Calculations with HSEsol in VASP 6.6.1 are made for one candidate at a time to find which of 12 crystals of three elements has a minimum direct gap of 0.64 eV to within 0.10 eV. Prior to these calculations, all structures had been relaxed with LDA.

Values of mean atomic mass, available for all candidates, are given in the following table.

\begin{tabular}{lr}
\hline
candidate & mean atomic mass (u) \\
\hline
Al3In2As5 (R3m) & 69 \\
ZnSnSb2 (I-42d) & 107 \\
CsICl2 (R-3m) & 83 \\
SiGe2Sn (Cm) & 73 \\
Zr3TiS8 (Pmm2) & 48 \\
Cd3SeS2 (P3m1) & 80 \\
Ga3Sb2As (I-4m2) & 88 \\
BaTiO3 (R3m) & 47 \\
LaScO3 (R-3c) & 46 \\
PbTiO3 (cubic perovskite) & 61 \\
LiICl2 (R-3m) & 51 \\
CsCd4As3 (P4/mmm) & 101 \\
\hline
\end{tabular}

In earlier results for crystals of three elements, mean atomic masses and minimum direct gaps mostly moved in opposite directions: a higher mean atomic mass, a smaller minimum direct gap. This trend guides the selection here.

The search begins with BaTiO3, for which the result is 3.73 eV. Since the result is above target, Ga3Sb2As is chosen for its higher mean atomic mass of 88 u. It gives 0.86 eV. Too high. Moving to a higher mean atomic mass, CsCd4As3 (101 u) is calculated and yields 0.75 eV. The result is too high. ZnSnSb2, with a higher mean atomic mass (107 u), follows and gives 0.66 eV. The search ends here with this crystal. Total: four runs.